Which strain along [001] under uniaxial stress gives SiGeSn (Pmm2) a volume per atom of 25.600 Å³, within 0.020 Å³, is the question here, and calculations with SCAN in VASP settle it. Runs are available at -1.5, -0.75, 0, +0.75 and +1.5 % and at no other settings.

The first run, at 0 %, gives 25.507 Å³. The value so far is too low. Since stretching a crystal usually gives it more volume, the search moves to +1.5 %, which gives 25.680 Å³. A straight line through the last two runs reaches the target at about +0.81 %. The nearest available setting is +0.75 %, and it gives 25.592 Å³. The value now falls within the tolerance, which ends the search after three runs.